## Selecting one of the crystals that contain copper by formation energy

I looked among 11 crystals that contain copper for a formation energy of -0.4362 eV/atom, within 0.0800 eV/atom. The formation energy was calculated for one candidate after another, with PBEsol in Quantum ESPRESSO. The table below gives the known mean atomic mass of every candidate.

```
candidate         mean atomic mass (u)
CoCu4Pt (R-3m)                      85
CoCu3 (R-3m)                        62
GaCuSi2O6 (R3)                      29
Ti2Cu3Ag (P3m1)                     66
AlCuO2 (Pna2_1)                     31
CrCuS2 (R-3m)                       45
InCu4Ag (P-6m2)                     79
Al4CuRh (P4/mmm)                    46
AlGaCu2O4 (Pnnm)                    36
In4Cu7Pd (P-3m1)                    84
Cu3AsSe4 (P-43m)                    73
```

I relied on a trend seen in earlier results for crystals that contain copper: where the mean atomic mass is higher, the formation energy is mostly higher as well. For the first candidate, CoCu3, the formation energy is 0.0797 eV/atom. Since the result is too high, the next candidate has a lower mean atomic mass. I chose CrCuS2 (45 u), which gives -0.4793 eV/atom. This crystal is the one I was looking for.